### Finding the right biaxial strain in the (001) plane for a chosen mean nearest-neighbour distance in TiWSi2 (Pmm2)

The goal is a mean nearest-neighbour distance of 2.590 Å for TiWSi2 (Pmm2), give or take 0.002 Å. The question is what biaxial strain in the (001) plane gets there. We use r2SCAN calculations in VASP 6.6.1 to find out. Runs were possible at a fixed set of settings only. These were -1, 0, +1 and +2 %.

At 0 %, the calculation gives 2.604 Å.

The current value is too high. Here the physics helps, since stretching a crystal usually moves its atoms apart. The next setting is therefore −1 %. It gives 2.590 Å.

This is close enough to the target of 2.590 Å. The search stops after two runs.